### Screening crystals of space group P3m1 for a target density

Which of 11 crystals of space group P3m1 has a density of 12.4 g/cm³, within 0.3 g/cm³? I calculate the density with MACE-MPA-0 in MACE 0.3.16, one candidate at a time. For every candidate, the mean atomic mass is known in advance and given below.

| candidate | mean atomic mass (u) |
|---|---|
| TiMnSbAs | 74.9 |
| Zn3HgS4 | 65.6 |
| MgZn2GeO4 | 36.5 |
| SiSn4C3 | 67.4 |
| TaNb4CrN6 | 57.4 |
| BeCd3Se2S2 | 71.0 |
| Al4Ni3Cu3Ag2 | 57.5 |
| Zn2CdSe3 | 80.0 |
| Al2GaAsP2 | 43.4 |
| Ta3Re7 | 184.6 |
| Co3Ir | 92.3 |

I choose the next candidate using a trend seen earlier for crystals of space group P3m1: where the mean atomic mass is higher, the density is mostly higher as well.

I start with TaNb4CrN6, which gives 9.0 g/cm³. Since this falls short, the next candidate should have a higher mean atomic mass. I choose Zn2CdSe3, at 80.0 u, and get 5.2 g/cm³. With Zn2CdSe3 the result went the wrong way, which shows that the mean atomic mass is not the only factor. I carry on. With the result below the target, Ta3Re7 follows, having a mean atomic mass of 184.6 u, which is higher. Its result is 19.0 g/cm³. The result is above the target. Next is Co3Ir, with a lower mean atomic mass of 92.3 u, which gives 12.6 g/cm³. The result lies within the tolerance, so this crystal is the one sought.